**Adjustment of biaxial strain in the (100) plane to obtain a given Fermi velocity in WMoN2 (Pmm2)**

For WMoN2 (Pmm2), the biaxial strain in the (100) plane is sought at which the Fermi velocity equals 5.39 ×10⁵ m/s, with a tolerance of 0.01 ×10⁵ m/s. The values are obtained from calculations with optB86b-vdW in VASP 6.6.1. Only the settings -3, -2, -1 and 0 % are accessible to calculation.

At -3 %, the first run produces a value of 5.42 ×10⁵ m/s. A result above the target at the outermost setting leaves only one direction open for the search. The calculation proceeds to -2 %, which gives 5.38 ×10⁵ m/s.

The target is thereby reached within the tolerance, and the search closes after two runs. Interpolation between the runs places the exact value of 5.39 ×10⁵ m/s at about -2.25 %.